At what biaxial strain in the (0001) plane does Al3InAs2P2 (R3m) attain a band gap of 1.309 eV, to within 0.010 eV? Calculations with PBE in CP2K are used to answer this. All structures were first relaxed using PBEsol, and the present calculations were performed on these relaxed structures. Within this study, a crystal can be evaluated at -2.25, -1.5, -0.75 and 0 % only.

The search begins at 0 %, where the result is 1.455 eV. The initial calculation was made at an extreme setting and produced a value above the target. This leaves only settings on one side, and the search proceeds to -0.75 %, for which the result is 1.387 eV. The last two results, joined by a straight line, point to about -1.61 %. Calculation at the nearest available setting, -1.5 %, returns 1.306 eV. With this result inside the tolerance, the search is complete after three runs.